### A search among crystals that contain oxygen for a given shear modulus

Goal: find, among 13 crystals that contain oxygen, a crystal whose shear modulus is within 3.00 GPa of 14.29 GPa. The shear modulus of each candidate is calculated separately with SevenNet-0 in SevenNet.

For each candidate, the formation energy is known from earlier calculations:

```
candidate      structure  formation energy (eV/atom)
InCu3O2             Pmma                       -0.52
Zn2Al3GaO8          R-3m                       -2.44
MgZn2CdO4          I-42m                       -1.64
Ba4ZrHfTi2O12     I4/mmm                       -3.23
GaInCuAgO4          P3m1                       -1.18
MgCd3SiSnO8          R3m                       -1.72
Sr2RuPbO6         P4/mmm                       -1.69
Sr2TiPbO6          Fm-3m                       -2.40
SrCa4O5             C2/m                       -2.93
BaGe2PbO6         P4/mmm                       -1.73
Al2BBiO6              C2                       -2.38
ZnAl4CdO8          F-43m                       -2.55
LiAgO             I4/mmm                       -1.04
```

Earlier results for crystals that contain oxygen show that those with a higher formation energy mostly have a lower shear modulus. This guides the choice of candidates.

First, MgCd3SiSnO8 is calculated. Its shear modulus is 34.03 GPa.

Above target, so the search moves to GaInCuAgO4, with a higher formation energy (-1.18 eV/atom), and obtains 31.08 GPa.

To bring the value down, InCu3O2 is chosen for its higher formation energy of -0.52 eV/atom. It yields 13.04 GPa.

This is the crystal the search was looking for.